Search for the pressure that brings the lattice parameter c of BaTiO3 (Amm2) to 5.713 Å, within 0.010 Å. The values are calculated with MACE-MPA-0 in MACE 0.3.16. Only the following settings are available: 0, 2.5, 5 and 10 GPa.

A first calculation at 0 GPa yields 5.834 Å. Because pressure usually shortens the lattice parameters and the current value is too high, the next setting to try is 2.5 GPa. This yields 5.760 Å. Draw a straight line through the last two results. It meets the target at roughly 4.1 GPa. Next run: 5 GPa, giving 5.706 Å. That meets the tolerance, and the search stops after three runs.